## The electron affinity across films that contain phosphorus and how to hit a target

Which of 9 films that contain phosphorus has an electron affinity of 4.8 eV, within 0.1 eV? We calculate the electron affinity for one candidate at a time with PBE in the unnamed code. The table below summarizes what earlier calculations give for the band gap of each candidate.

```
candidate           crystal structure    film  band gap (eV)
Al2Ga2InAs2P3(010)                 Cm   6.0 Å          0.519
In2BSb2P(11-20)                  P3m1   8.4 Å          0.314
Al6SbAs3P2(010)                    Cm  18.2 Å          1.293
MgGeP2(010)                    Pna2_1   8.2 Å          1.400
ScPO4(100)                        I-4  11.4 Å          2.758
Li4CdP2(11-20)                   R-3m  10.9 Å          0.874
AlP(110)                  zinc blende  11.6 Å          1.276
Ga6Sb2AsP3(100)                    C2  12.3 Å          0.840
AlGa2As2P(11-20)                 P3m1   6.0 Å          0.417
```

Earlier results for films that contain phosphorus show that those with a larger band gap mostly have a smaller electron affinity, which helps guide the choice here. Our first calculation, for ScPO4(100), yields 3.8 eV. The value falls short, so we move to AlP(110), with a smaller band gap of 1.276 eV, and obtain 4.5 eV. From a linear estimate based on the last two results, the target lies at a band gap of about 0.641 eV. Among those left, Al2Ga2InAs2P3(010) is nearest (0.519 eV) and gives 4.8 eV. So this crystal is the one sought, found in three runs.